This search looks for the pressure that gives Cs2CdSeSO6 (R3m) a density of 5.15 g/cm³, with a tolerance of 0.02 g/cm³. All runs use r2SCAN in VASP 6.6.1. Runs are available only at 0, 1.5, 3 and 4.5 GPa.

At 1.5 GPa, the first result is 5.00 g/cm³. So far the value was too low. The next setting, 4.5 GPa, lies on the side indicated by the fact that pressure raises the density. Its result was 5.26 g/cm³. A straight line through the last two runs reaches the target at about 3.2 GPa. The nearest available setting, 3 GPa, gives 5.14 g/cm³. The value is close enough to the target, so no further run is needed. The search took three runs.